## Picking a crystal by transverse speed of sound among crystals that contain gallium

The goal is to find, among 16 crystals that contain gallium, a crystal whose transverse speed of sound is 2.43 km/s to within 0.10 km/s. The transverse speed of sound was computed with PET-MAD-S 1.6+D3(BJ) in UPET, candidate by candidate.

The mean atomic mass is already known for every candidate:

| candidate | structure | mean atomic mass (u) |
|---|---|---|
| Ga5SbAs2P2 | R3m | 68.2 |
| AlGa4Sb5 | R3m | 91.5 |
| V4AlGaBi2O16 | P1 | 40.6 |
| Ga2InSb3 | Imm2 | 103.3 |
| YGa4InN6 | Cm | 47.2 |
| GaInAsP | Pmm2 | 72.6 |
| AlGaIn2As2P2 | Fmm2 | 67.3 |
| Ga6Cu2As3PTe4 | Fmm2 | 82.0 |
| Ga3In2SbAs4 | I-4m2 | 86.0 |
| AlGa4Sb3AsP | Cm | 77.7 |
| AlGa2As3 | P3m1 | 65.2 |
| Sc4GaN5 | C2/m | 32.0 |
| Ga6In6Sb9AsP2 | P1 | 97.5 |
| Sc2GaN3 | P-3m1 | 33.6 |
| AlGaInN3 | P3m1 | 42.3 |
| Ga2HgS4 | Aem2 | 66.9 |

Earlier results for crystals that contain gallium show that a higher mean atomic mass mostly goes with a lower transverse speed of sound, so that's a useful guide for picking the next candidate. YGa4InN6 comes first, at 3.51 km/s. That's too high, so next is a crystal with a higher mean atomic mass: GaInAsP, at 72.6 u. It gives 2.66 km/s. From the last two results, a linear estimate gives a mean atomic mass of about 79.5 u. Of the remaining crystals, AlGa4Sb3AsP is nearest with 77.7 u. Its result is 2.65 km/s. That's above the target. Next is Ga6Cu2As3PTe4, whose mean atomic mass is higher at 82.0 u, and it gives 2.43 km/s. Ga6Cu2As3PTe4 comes out at 2.43 km/s, which is close enough to 2.43 km/s. The search took four runs.